Which of 12 films with (010) faces has a density of states near the Fermi level of 0.352 states/eV per atom within 0.050 states/eV per atom? Candidates calculated in turn with PBE using Quantum ESPRESSO 7.5. Candidates with their mean nearest-neighbour distance, as calculated before:

<table>
<tr><th>candidate</th><th>crystal structure</th><th>film</th><th>mean nearest-neighbour distance (Å)</th></tr>
<tr><td>Ge3Pb3S2O10(010)</td><td>–</td><td>10 Å, S at the surface</td><td>2.029</td></tr>
<tr><td>Hf4CN(010)</td><td>Cmmm</td><td>15.2 Å</td><td>2.241</td></tr>
<tr><td>NbIrGe(010)</td><td>Pnma</td><td>5.9 Å</td><td>2.517</td></tr>
<tr><td>TiW(010)</td><td>Cmmm</td><td>6.8 Å</td><td>2.700</td></tr>
<tr><td>Ta5NbC6(010)</td><td>C2/m</td><td>14.3 Å</td><td>2.187</td></tr>
<tr><td>TaNb(010)</td><td>Cmme</td><td>4.7 Å</td><td>2.708</td></tr>
<tr><td>Pt2SiGe(010)</td><td>P2_1/m</td><td>3.7 Å</td><td>2.447</td></tr>
<tr><td>FeCo(010)</td><td>P2_1/m</td><td>8.0 Å</td><td>2.397</td></tr>
<tr><td>ScMnAu4(010)</td><td>C2/m</td><td>3.6 Å</td><td>2.663</td></tr>
<tr><td>PtRu2(010)</td><td>Immm</td><td>3.8 Å</td><td>2.573</td></tr>
<tr><td>NbW2Mo3(010)</td><td>Amm2</td><td>4.5 Å</td><td>2.610</td></tr>
<tr><td>TaMo4(010)</td><td>Fmmm</td><td>4.5 Å</td><td>2.573</td></tr>
</table>

Among films with (010) faces, those with a larger mean nearest-neighbour distance have mostly had a higher density of states near the Fermi level in earlier results, so the search uses mean nearest-neighbour distance as a guide. The first candidate, TiW(010), gives 1.603 states/eV per atom. Too high, so the search moves to a smaller mean nearest-neighbour distance. Ta5NbC6(010), with 2.187 Å, gives 0.386 states/eV per atom. This is the crystal sought. Search closed.